For MgB2H8 (P4_2nm), we look for the biaxial strain in the (100) plane that gives an in-plane stress of -0.210 GPa within 0.030 GPa. Each run is a calculation with PBEsol in Quantum ESPRESSO. Runs are available at -1, -0.5, +0.5 and +1 % and at no other settings.

A first calculation is made at +0.5 %. The result is 0.186 GPa. It is known that more stretching needs more tensile stress. With the present value too high, the search therefore continues with -1 %, and the result is -0.301 GPa. A straight line through the last two runs reaches the target at about -0.72 %. The nearest available setting is -0.5 %, which gives -0.191 GPa. This result lies within the tolerance of the target, and the search ends here.